### Adjustment of pressure toward a set density for Cd3Cu3P4 (P-42m)

This search sought the pressure giving Cd3Cu3P4 (P-42m) a density of 5.748 g/cm³, within 0.030 g/cm³. All runs used PBE with GPAW 26.7.0. Runs were possible only at 0, 2, 4, 6 and 8 GPa.

The search started at 0 GPa, which gave 5.481 g/cm³. The value so far was too low. Since pressure raises the density, the next run used 2 GPa, which gave 5.628 g/cm³.

A straight line through the last two runs reached the target at about 3.6 GPa. The nearest available setting, 4 GPa, gave 5.761 g/cm³. The tolerance was met at this point, and the search for 5.748 g/cm³ was complete.